Question: what pressure gives BN (zinc blende) a bulk modulus of 446.78 GPa, within 4.00 GPa? Runs at several settings with PET-OMAD-S in UPET 0.3.1 answer it. Only the following settings can be run: 0, 5, 10 and 20 GPa.

Starting at 5 GPa, the value comes out as 383.69 GPa.

This is too low, and one run does not show which way to go, so a second run is made at 20 GPa. It gives 444.79 GPa.

Since this lies within the tolerance, the setting is accepted and the search ends.